The question addressed here is what pressure gives NiPtRu2 (P2/m) a Fermi velocity of 3.183 ×10⁵ m/s, allowing a deviation of 0.007 ×10⁵ m/s. It is answered by calculations with rev-vdW-DF2 in Quantum ESPRESSO. All calculations start from structures relaxed with PBE. The available settings are limited to 0, 3, 6 and 12 GPa.

The value obtained at 0 GPa, the starting point, is 3.043 ×10⁵ m/s. With the first run at the outermost setting and its value too low, only settings on the opposite side are left to consider. The next run, at 3 GPa, gives 3.080 ×10⁵ m/s.

The last two runs, joined by a straight line, point to approximately 11.4 GPa. At 12 GPa, the closest available setting, the value is 3.182 ×10⁵ m/s. The tolerance is satisfied with this run, which concludes the search after three runs.